At which biaxial strain in the (110) plane does Li6MgCl8 (Fm-3m) have a volume per atom of 17.30 Å³, within 0.04 Å³? We answer this question with PET-OMAD-S calculations in UPET 0.3.1. For this question, the available settings are -2.25, -1.5, -0.75 and 0 %, and we cannot compute any values in between.

The first run, at 0 %, gives 17.56 Å³.

So far the result is too high. We know that stretching a crystal usually gives it more volume. This points to -1.5 %, which yields 17.20 Å³.

A straight line through the last two runs reaches the target at about -1.08 %. The nearest available setting is -0.75 %, which gives 17.38 Å³.

The search ends here without a setting that works. Between -1.5 % and -0.75 % the result crosses 17.30 Å³, but both values fall outside the tolerance. Of the two, -0.75 % comes closest with 17.38 Å³. A straight line between them hits the target at roughly -1.08 %.